An ionisation energy of 4.92 eV, to within 0.05 eV, is wanted from among 11 films with (11-20) faces. The ionisation energy is worked out in VASP with r2SCAN, one crystal at a time. Each candidate has a known mean nearest-neighbour distance from earlier calculations. They are as follows.

```
candidate           crystal structure   film  mean nearest-neighbour distance (Å)
AlGa4Sb2As3(11-20)                R3m  6.2 Å                               2.5051
Al2SbAs(11-20)                    R3m  4.2 Å                               2.4529
CsLuS2(11-20)                    R-3m  6.0 Å                               2.8297
In5As4P(11-20)                    R3m  4.3 Å                               2.5614
SnPbTeSe(11-20)                   R3m  4.4 Å                               2.8265
AlGaInAs3(11-20)                 P3m1  8.3 Å                               2.4663
In5Sb3As2(11-20)                  R3m  9.0 Å                               2.7270
Al2AsP(11-20)                     R3m  5.9 Å                               2.3596
CaCd2P2(11-20)                  P-3m1  8.5 Å                               2.6590
Al2GaIn2P5(11-20)                 R3m  8.0 Å                               2.3719
Al2CO(11-20)                    P-6m2  3.5 Å                               1.8904
```

In earlier results for films with (11-20) faces, the ionisation energy was mostly lower where the mean nearest-neighbour distance was larger. This rule, limited to films with (11-20) faces, informs the selection.

CsLuS2(11-20) is calculated first and gives 4.00 eV.

Below the target, so the search moves to a smaller mean nearest-neighbour distance. Al2GaIn2P5(11-20), with 2.3719 Å, gives 5.72 eV.

A straight line through the last two results puts the target at a mean nearest-neighbour distance of about 2.5848 Å. Of those left, In5As4P(11-20) comes nearest (2.5614 Å) and gives 5.38 eV.

On a linear estimate the target needs a mean nearest-neighbour distance of about 2.8178 Å. Among the remaining candidates, SnPbTeSe(11-20) is closest at 2.8265 Å. Its result is 4.79 eV.

Linear estimate from the last two results: a mean nearest-neighbour distance of about 2.7681 Å. The closest remaining candidate is In5Sb3As2(11-20), at 2.7270 Å. It gives 4.91 eV.

This is the crystal that was looked for, so the search ends here.